## Target mean nearest-neighbour distance of SiC (zinc blende): search over pressure

Sought: the pressure at which SiC (zinc blende) has a mean nearest-neighbour distance of 1.84 Å, within 0.01 Å. Calculated with Tersoff in LAMMPS. The available settings are limited to 0, 5, 10 and 20 GPa.

A first run at 0 GPa yields 1.89 Å.

The current value is too high. It is known that pressure usually brings the atoms closer together. The next setting is therefore 10 GPa, giving 1.86 Å.

By a straight line through the last two runs, the target lies near 16.7 GPa. At 20 GPa, the nearest available setting, the result is 1.84 Å.

The result is within the tolerance, and the search stops.